Target Young's modulus search in crystals of space group R3

Using SevenNet with SevenNet-l3i5, candidates from 12 crystals of space group R3 are calculated one by one until one has a Young's modulus of 219 GPa within 6 GPa.

Earlier calculations give the volume per atom of each candidate:

```
candidate,volume per atom (Å³)
Li2SbAsO6,10.9
La3ScO6,16.0
Ba3MgZn2B3O9F3,14.2
Al3InO6,9.7
ScAlGa2O6,10.1
HfZn2SiO6,10.5
ZnCdSn2O6,12.7
NaNb2CuO6,12.0
MgZnSi2O6,9.2
MgZnGe2O6,10.2
AlGaIn2Se6,24.2
MgZnSn2O6,11.8
```

For crystals of space group R3, a larger volume per atom has mostly gone with a lower Young's modulus in earlier results. The choice is guided by that.

1. A first calculation, for MgZnSi2O6, returns 236 GPa.
2. Since the result exceeds the target, MgZnGe2O6 follows, with a larger volume per atom of 10.2 Å³, and yields 185 GPa.
3. Linear estimate: a volume per atom near 9.5 Å³. The closest remaining candidate is Al3InO6 at 9.7 Å³, which yields 270 GPa.
4. Too high. Turning to a larger volume per atom, the next candidate is ScAlGa2O6 (10.1 Å³), which gives 221 GPa.

The search ends here, after four runs: this crystal meets the target, 219 GPa.